**Selecting one of the crystals that contain germanium by its formation energy**

We search 9 crystals that contain germanium for a formation energy of -0.14 eV/atom, within 0.03 eV/atom. Each candidate is calculated in turn with PBE in VASP 6.6.1. For each candidate, the volume per atom from earlier calculations is shown in the table.

| candidate | volume per atom (Å³) |
|---|---|
| Fe4Si4Ge (P2_1/m) | 12.68 |
| Mn4Ga3Co8Ge (R-3m) | 11.69 |
| Mn2Al8Ge (P2_1/c) | 15.99 |
| GeSn2Pb4C (P3m1) | 33.08 |
| Si3Ge2SnC2 (Cmm2) | 16.65 |
| Ru2MoSi4Ge2 (Cm) | 14.48 |
| V3Al9Ge (P6_3/mmc) | 15.84 |
| Ca3Er2Ni17Ge8 (Amm2) | 14.93 |
| ZnGeSb2 (I-42d) | 29.58 |

The choice is guided by earlier results for crystals that contain germanium. In these, the formation energy is mostly higher where the volume per atom is larger.

First candidate: Fe4Si4Ge. Result: -0.25 eV/atom.

The result falls short of the target. We move to Ca3Er2Ni17Ge8, with a larger volume per atom of 14.93 Å³, and get -0.46 eV/atom.

For Ca3Er2Ni17Ge8, the value moved the wrong way. The volume per atom is therefore not the only factor. The search goes on. To bring the value up, a crystal with a larger volume per atom is chosen. This is Si3Ge2SnC2 (16.65 Å³), which gives 0.37 eV/atom.

From a straight line through the last two points, the target lies near a volume per atom of 15.59 Å³. We take V3Al9Ge, at 15.84 Å³, and get -0.16 eV/atom.

This is the crystal sought. The search ends after four runs.